# Crystals of space group I-42m: identification of a crystal with a target effective hole mass

This section searches 10 crystals of space group I-42m for an effective hole mass of 0.255 mₑ, within 0.040 mₑ. Calculations are done individually with the unnamed code, using r2SCAN. Values of minimum direct gap for each candidate, from earlier calculations, are listed below.

| candidate | minimum direct gap (eV) |
|---|---|
| MgCu2GeTe4 | 0.391 |
| Mg2GaAgTe4 | 1.730 |
| BaCaHf2O6 | 4.705 |
| LaLuIn2O6 | 2.863 |
| CdAg2SiS4 | 1.558 |
| LaAl2BiO6 | 3.145 |
| Mg2ZnCdSe4 | 2.240 |
| LiMg2InS4 | 3.286 |
| Li3PS4 | 3.272 |
| YScAl2O6 | 3.476 |

For crystals of space group I-42m, earlier results indicate that a larger minimum direct gap mostly goes with a larger effective hole mass. The next candidate is chosen on this basis.

For YScAl2O6, the first candidate, the calculated effective hole mass is 1.108 mₑ.

Since the value is above the target, CdAg2SiS4 is chosen next for its smaller minimum direct gap of 1.558 eV. It yields 0.973 mₑ.

Above target. Next is MgCu2GeTe4, with a smaller minimum direct gap (0.391 eV). Result: 0.159 mₑ.

Search status: closed, no match. Expected minimum direct gap of the wanted crystal: 0.391 eV to 1.558 eV, as inferred from the completed runs and the search rule. Untried candidates in this interval: none. Closest result: MgCu2GeTe4, with 0.159 mₑ.